## Finding the biaxial strain in the (0001) plane that gives HfSe2 (CdI2 type) a target band gap

We look for the biaxial strain in the (0001) plane at which HfSe2 (CdI2 type) has a band gap of 0.813 eV, within 0.020 eV, using r2SCAN+rVV10 calculations in VASP 6.6.1. Calculations are available only at the following settings: -3, -2, -1 and 0 %.

Starting at -1 %, the run gives 0.658 eV. This is too low, and one run does not show which way to go. A second run at 0 % gives 0.809 eV. Here the result meets the tolerance, and the search ends.